Which of the 16 crystals of space group R3m has a minimum direct gap of 3.377 eV, give or take 0.200 eV? I checked one candidate at a time with SCAN calculations in VASP 6.6.1. For the geometries, I used structures relaxed with PBEsol. Each candidate's mean atomic mass was known in advance:

| candidate | mean atomic mass (u) |
|---|---|
| Al4AsP3 | 34 |
| ZnAlInO4 | 39 |
| TiSiC2 | 25 |
| MgAl2O4 | 20 |
| ScAlMgO4 | 23 |
| ScInN2 | 47 |
| ScZnAlO4 | 29 |
| Al2SbP | 52 |
| MgAlInO4 | 33 |
| Al4GaSb3P2 | 60 |
| HfSnPb2O6 | 81 |
| Zn4CdSe5 | 77 |
| Si4Ge | 37 |
| Y2ScGaN4 | 44 |
| AlGaIn2N4 | 48 |
| Al2Ga2InP5 | 46 |

Among crystals of space group R3m, a higher mean atomic mass has mostly gone with a smaller minimum direct gap in earlier results. That steered which candidate I picked next.

First up was Si4Ge, with a result of 1.633 eV.

That is too low, so the next candidate needed a lower mean atomic mass: MgAl2O4, with 20 u. It gave 5.354 eV.

A linear estimate from the last two results gives a mean atomic mass of about 29 u. The nearest candidate still left was ScZnAlO4 (29 u), which gave 3.750 eV.

Drawing a straight line through the last two points suggests a mean atomic mass of roughly 31 u. The closest remaining candidate is MgAlInO4, at 33 u, which gave 3.412 eV.

That puts it within the tolerance, so I stopped the search with this crystal.